**Tuning the bulk modulus of NaH (rock salt) through the pressure**

The bulk modulus of NaH (rock salt) should come to 45.9 GPa, within 2.0 GPa. The question is which pressure achieves this, and PBEsol calculations in VASP 6.6.1 settle it. Runs were possible at a fixed set of values, namely 0, 3, 6 and 12 GPa.

The first run, at 3 GPa, gives 35.1 GPa.

The value is too low. One run cannot tell us the direction, so we try 12 GPa next. The result is 64.7 GPa.

A linear estimate from the last two runs puts the target near 6.3 GPa. We run at 6 GPa, the nearest setting. The result is 44.8 GPa.

It lies within the tolerance of the target. No further run is needed.

For reference, the following table collects each run from the text in its original order.

<table>
<tr><th>pressure (GPa)</th><th>bulk modulus (GPa)</th></tr>
<tr><td>3</td><td>35.1</td></tr>
<tr><td>12</td><td>64.7</td></tr>
<tr><td>6</td><td>44.8</td></tr>
</table>